We have 14 crystals of four elements. We want one with a density of 3.6 g/cm³, give or take 0.1 g/cm³. Each candidate is calculated in turn with CHGNet 0.3.0 in the chgnet package.

We already know the mean atomic mass of every candidate. It is listed below:

| candidate | structure | mean atomic mass (u) |
|---|---|---|
| La2TiNiO6 | P4/mmm | 48 |
| Sn5Te3SeS | I4mm | 109 |
| La2LuAlO6 | P4/mmm | 58 |
| TiTaWN3 | Cm | 76 |
| Li2TiMoO6 | P4/mmm | 25 |
| KScSn2O6 | P4/mmm | 42 |
| Zr2HfMoO8 | Pmm2 | 49 |
| LaScZnO4 | I4mm | 45 |
| Rb4PdPtC4 | C2/m | 69 |
| Sr2TiSnO6 | Fm-3m | 44 |
| Sr2ZrPbO6 | Amm2 | 57 |
| TaNbV2O10 | Pm | 38 |
| GaInSbAs | P3m1 | 95 |
| BaCaTi2O6 | Imm2 | 37 |

Earlier results for crystals of four elements show a trend. Those with a higher mean atomic mass mostly have a higher density. We use this to guide the choice. Starting with La2TiNiO6, we obtain 6.5 g/cm³. The last result is too high. So the next candidate has a lower mean atomic mass: Li2TiMoO6, at 25 u. It gives 3.6 g/cm³. This is the crystal we were looking for. Its result matches the target, 3.6 g/cm³.